One candidate at a time, G0W0@PBEsol calculations in VASP 6.6.1 give the minimum direct gap of 13 crystals that contain lithium, until one reaches 2.1 eV within 0.4 eV. The underlying structures come from a prior relaxation with PBEsol.

Known values of the mean atomic mass for the candidates:

\begin{tabular}{lrr}
\hline
candidate & structure & mean atomic mass (u) \\
\hline
LiAlO2 & R-3m & 16.5 \\
KLiS & P4/nmm & 26.0 \\
Li4YTaO6 & C2 & 32.8 \\
LiCl & rock salt & 21.2 \\
LiF & wurtzite & 13.0 \\
LiPN2 & I-42d & 16.5 \\
LiMgAlF6 & P312 & 19.1 \\
Li2PdO2 & Immm & 30.5 \\
LiH & P6\_3/mmc & 4.0 \\
KLiSe2 & P6\_3/mmc & 51.0 \\
BaLiAs & P-6m2 & 73.1 \\
NaLiTiMoO6 & R3 & 27.0 \\
LiGaO2 & P4/mmm & 27.2 \\
\hline
\end{tabular}

For crystals that contain lithium, earlier results show that a higher mean atomic mass mostly goes with a smaller minimum direct gap, and the choice of candidates follows this.

The first candidate is LiGaO2, with a minimum direct gap of 2.8 eV.

To lower the result, Li2PdO2 is chosen for its higher mean atomic mass of 30.5 u. It gives 3.4 eV.

Against the rule of thumb, Li2PdO2 moved the result away from the target. The mean atomic mass is not all that counts, and the search goes on. To lower the result, Li4YTaO6 is chosen for its higher mean atomic mass of 32.8 u. It gives 6.0 eV.

The rule of thumb fails for Li4YTaO6, whose result moved away from the target. So the mean atomic mass alone does not determine the outcome. The search continues. Since the value exceeds the target, KLiSe2 follows, with a higher mean atomic mass (51.0 u) and a result of 2.0 eV.

This lies within tolerance, so this crystal is the one sought.